Matching a set formation energy within crystals of space group Pmm2 that contain sulfur

The target is a formation energy of -0.7347 eV/atom, with a tolerance of 0.0300 eV/atom, among 8 crystals of space group Pmm2 that contain sulfur. Each candidate is calculated in turn with PBE in Quantum ESPRESSO.

Listed below is the volume per atom of the candidates, as found in earlier calculations.

```
candidate	volume per atom (Å³)
Mg2Cd2Te2SeS	30.6
Sn4Te2SeS	29.9
ZrSbS2	22.6
Hf2SN	14.8
Zn2Cd2Te2SeS	28.6
ZrCrS2	16.1
Cd4Hg4Te6SeS	34.5
MgZnSeS	23.3
```

Earlier results for crystals of space group Pmm2 that contain sulfur show that those with a larger volume per atom mostly have a higher formation energy. This guides the choice of candidates.

The search begins with Sn4Te2SeS, which gives -0.3361 eV/atom. Since the value is above the target, a candidate with a smaller volume per atom is chosen: ZrSbS2, at 22.6 Å³. Its result is -0.7520 eV/atom. With this result, the search has found its crystal.